Objective: identify which of 11 crystals that contain potassium has a band gap of 2.6 eV, within 0.1 eV. The band gap is calculated with optB88-vdW in CP2K 2026.2, one candidate at a time. Volume per atom for each candidate, from earlier calculations:

| candidate | volume per atom (Å³) |
|---|---|
| KAg2PS4 (I-42m) | 22.895 |
| K3NaS2O8 (P-3m1) | 14.471 |
| KScI2N2 (P4/mbm) | 30.730 |
| KH (rock salt) | 22.069 |
| K3NaTe2O8 (P-3m1) | 17.660 |
| K2PtH4 (I4/mmm) | 17.858 |
| KNbCl6 (I-4m2) | 29.103 |
| KCuF2 (P4/mmm) | 15.396 |
| K2TeBrF6 (Fm-3m) | 23.404 |
| KBa3 (Fm-3m) | 64.333 |
| KInSe2 (P-4m2) | 35.589 |

For crystals that contain potassium, earlier results show that those with a larger volume per atom mostly have a smaller band gap. The next candidate is chosen on this basis.

1. Starting with KAg2PS4, the calculated band gap is 0.9 eV.
2. Since the value falls short of the target, K3NaS2O8 is chosen next for its smaller volume per atom of 14.471 Å³. Result: 5.5 eV.
3. By a linear estimate from the last two results, the target lies at a volume per atom near 19.782 Å³. K2PtH4, at 17.858 Å³, is the closest remaining candidate and gives 2.6 eV.

This crystal meets the target of 2.6 eV within tolerance. The search ends after three runs.